**Among crystals that contain silicon, one crystal with the wanted band gap**

Here, 15 crystals that contain silicon are candidates for a band gap of 5.708 eV, with a tolerance of 0.200 eV. Their band gaps are calculated singly with PW91, run in GPAW, until one fits. The atomic positions and cell shapes come from a prior relaxation at the PBEsol level.

The table below gives the known mean atomic mass of every candidate.

```
candidate   structure  mean atomic mass (u)
Si2GeN4        P2_1/m                  26.4
Si5Ge            C2/m                  35.5
SiGeSnCO8        Imm2                  30.0
SiO2           P6_422                  20.0
Si2GePbO8          C2                  38.7
Hf2SiGeO8        P3m1                  48.8
Co3NiSi8         Cmmm                  38.3
Pt2Si3       P6_3/mmc                  94.9
YScSi2O7           C2                  27.5
Zr2SiGeS2       P-4m2                  57.9
TiTaSi           Pnma                  85.6
CoIrSi2          P2_1                  76.8
LaScSi2O7          C2                  32.0
HfSi2GeO8       I-4m2                  36.3
ZrIr3Si3Ge         Pm                 103.1
```

The choice of candidates is guided by a trend seen in earlier results for crystals that contain silicon, in which a higher mean atomic mass is mostly accompanied by a smaller band gap. For LaScSi2O7, the first crystal examined, the result is 4.752 eV. The result falls short of the target, and the search turns to a lower mean atomic mass. The choice is SiO2, at 20.0 u, which yields 5.694 eV. That matches the target of 5.708 eV, so this crystal is the one being looked for.